Calculations with PET-OMat-S in UPET determine at which biaxial strain in the (001) plane the strain normal to the plane of MnCo2Si (Heusler) comes to -1.5 % within 0.3 %. The available settings are limited to -2.4, -1.2, +1.2 and +2.4 %.

Our starting point is +2.4 %, with a result of -2.8 %. So far the result is too low. From physics, a crystal that is stretched in a plane usually gets thinner across it. This points to +1.2 %, and the run gives -1.5 %. This value is within the tolerance, which ends the search.